A crystal with an effective hole mass of 0.339 mₑ, within a tolerance of 0.080 mₑ, is sought among 12 crystals of space group C2/m. Calculations are performed one crystal at a time, with r2SCAN in VASP. These calculations start from structures relaxed with a different method, PBEsol. The table below lists the band gap of the candidates, as determined in earlier calculations.

| candidate | band gap (eV) |
|---|---|
| Zr2TiSiO8 | 1.93 |
| ScAlN2 | 1.18 |
| CuCrO2 | 1.87 |
| La4Y2O9 | 4.24 |
| Li2CdGeO4 | 2.59 |
| Si5Sn | 0.49 |
| Li3Al2GaO6 | 6.04 |
| Hf3SiO8 | 3.37 |
| Ga2HgSe2 | 1.50 |
| Cu7AgO4 | 0.72 |
| ScInO3 | 3.56 |
| Y2Sc3N5 | 0.41 |

The choice of candidates is guided by earlier results for crystals of space group C2/m, in which a larger band gap mostly goes with a larger effective hole mass.

1. Starting with Li2CdGeO4, a value of 1.536 mₑ was obtained.
2. As the last result is too high, Y2Sc3N5, with a smaller band gap (0.41 eV), was calculated next and gave 0.366 mₑ.

The result lies within the tolerance, and the crystal is taken as the one that was looked for.